The task is to find, among 11 crystals of space group R3m, a crystal whose minimum direct gap is 1.8 eV to within 0.2 eV. The minimum direct gap is computed with LAK in VASP, one crystal after another. The structures used here were not relaxed with the same method: they had been relaxed with r2SCAN beforehand. The following table gives the known mean atomic mass of each candidate.

| candidate | mean atomic mass (u) |
|---|---|
| Al3InSb2P2 | 62.7 |
| SiC | 20.0 |
| Sc2AlGa2N5 | 32.6 |
| KSiAsO | 39.5 |
| NaCNO | 16.3 |
| Al2PN | 24.7 |
| Al3Ga2AsP4 | 41.9 |
| YTaNi2Sn2 | 104.1 |
| HgPbS2 | 118.0 |
| HgZnTe2 | 130.3 |
| SiGeSn2O8 | 38.8 |

For crystals of space group R3m, earlier results suggest a simple rule: a higher mean atomic mass usually means a smaller minimum direct gap. We let this rule steer the search.

The first calculation, for SiC, gives 4.1 eV.

The value exceeds the target, so Al3InSb2P2, with a higher mean atomic mass of 62.7 u, comes next and gives 1.2 eV.

The linear estimate through the last two points is a mean atomic mass of about 53.9 u. We calculate Al3Ga2AsP4, whose mean atomic mass of 41.9 u is closest, and get 2.5 eV.

At this point the search has to stop. We were aiming for 1.8 eV, and the rule we followed, together with what the calculations gave, narrows the mean atomic mass to between 41.9 u and 62.7 u. No untried candidate sits in that interval. Of all three runs, the one for Al3InSb2P2 came nearest, at 1.2 eV.